At what biaxial strain in the (0001) plane does CdHgSeS (R3m) have a density of 6.78 g/cm³, within 0.01 g/cm³? This is determined by calculation, using PBEsol in VASP. Only the settings -3, -2, -1 and 0 % are available for calculation.

A first calculation at 0 % yields 6.56 g/cm³.

With the current result too low, the search moves to -1 %, because stretching a crystal usually lowers its density. The new value is 6.63 g/cm³.

Drawing a straight line through the two most recent results puts the target near -3.1 %. At -3 %, the closest available setting, the result is 6.78 g/cm³.

The value falls within tolerance, which concludes the search after three runs.